Question: which of 13 crystals that contain yttrium has a band gap of 1.845 eV, within 0.070 eV? The band gap is calculated with revPBE in GPAW 26.7.0, one candidate at a time. The crystal structures come from an earlier relaxation with PBEsol.

Candidates and their known mean atomic mass:

| candidate | mean atomic mass (u) |
|---|---|
| CaYAsS (P4/mmm) | 58.99 |
| YScInN3 (Imm2) | 48.45 |
| YNi2 (cubic Laves) | 68.76 |
| YScInN3 (I4mm) | 48.45 |
| NaY3TeSeS3 (P-6) | 65.83 |
| YScAl2O6 (P4/mmm) | 28.38 |
| YScInN3 (P3m1) | 48.45 |
| YCo2B2 (I4/mmm) | 45.68 |
| YScInN3 (Cmcm) | 48.45 |
| YIr2 (cubic Laves) | 157.78 |
| Y2FeCo3B4 (C222) | 45.37 |
| YPb2 (Cmce) | 167.77 |
| YNbO4 (P2/c) | 40.97 |

For crystals that contain yttrium, earlier results indicate that the band gap is mostly smaller where the mean atomic mass is higher. The search uses this to decide which candidate to try.

1. The first candidate is YCo2B2. Its band gap is 0.000 eV.
2. Too low, so the search moves to a lower mean atomic mass. YScAl2O6 has 28.38 u and gives 1.864 eV.

This is the one that was looked for, with the target of 1.845 eV met.